# Screening crystals that contain nitrogen for a given minimum direct gap

The task is to find, among 16 crystals that contain nitrogen, a crystal with a minimum direct gap of 0.990 eV, within 0.080 eV. We calculate the minimum direct gap for one candidate after another, with r2SCAN in VASP 6.6.1. The crystal structures used here had been relaxed beforehand with PBE. Below, the candidates are listed with their mean atomic mass, which we know beforehand.

| candidate | structure | mean atomic mass (u) |
|---|---|---|
| AlIn5N6 | P31m | 57.1 |
| GaN | wurtzite | 41.9 |
| Ga2B3PN4 | Imm2 | 25.9 |
| YN | rock salt | 51.5 |
| Sc3AlN4 | R-3m | 27.2 |
| BN | wurtzite | 12.4 |
| YScInN3 | P-3m1 | 48.5 |
| YSc4N5 | R-3m | 33.9 |
| ScAlN2 | C2/m | 25.0 |
| Ti2Si2SN4O | Cm | 25.6 |
| Al6Ga2P7N | Cm | 33.3 |
| YAl3N4 | Cmmm | 28.2 |
| Si3GeSn2N8 | Pm | 36.2 |
| Sc4In3N7 | R3m | 44.5 |
| Y3Sc2AlN6 | P3m1 | 39.0 |
| AlGaIn2N4 | Pm | 47.8 |

For crystals that contain nitrogen, earlier results suggest a simple trend: the mean atomic mass and the minimum direct gap tend to move in opposite directions, so a higher mean atomic mass mostly means a smaller minimum direct gap. We let this trend guide the search. For AlIn5N6, the first crystal we calculate, the minimum direct gap is 0.513 eV. Since the value is too low, the next candidate should have a lower mean atomic mass. We take YN, with 51.5 u, which gives 1.004 eV. With this, the target of 0.990 eV is met, and the search among the crystals ends.